This entry searches 14 single layers for one with an in-plane Young's modulus of 25 N/m, within 5 N/m. Each candidate is calculated in turn with PBE in GPAW 26.7.0.

The table below lists the mean nearest-neighbour distance of each candidate, taken from earlier calculations.

| candidate | mean nearest-neighbour distance (Å) |
|---|---|
| GeBi2Te2Se2 | 2.92 |
| SbI3 | 3.06 |
| Hf2BrN2Cl | 2.37 |
| BiSbTeSe2 | 2.92 |
| PbF2 | 2.50 |
| InSe | 2.68 |
| InBr | 3.02 |
| SnS2 | 2.59 |
| Y2S3 | 2.68 |
| TiSe2 | 2.56 |
| CuSnO2 | 2.03 |
| SiSe2 | 2.49 |
| GeSnO4 | 1.98 |
| MgI2 | 2.95 |

For single layers, earlier results point to a simple pattern: the mean nearest-neighbour distance and the in-plane Young's modulus tend to move in opposite directions. A larger mean nearest-neighbour distance mostly means a lower in-plane Young's modulus, and the choice follows from that.

The search starts with SnS2, which gives 66 N/m. To bring the value down, a crystal with a larger mean nearest-neighbour distance is needed. MgI2, with a mean nearest-neighbour distance of 2.95 Å, gives 27 N/m. The result falls within the tolerance, so this crystal is the answer and no more candidates need checking.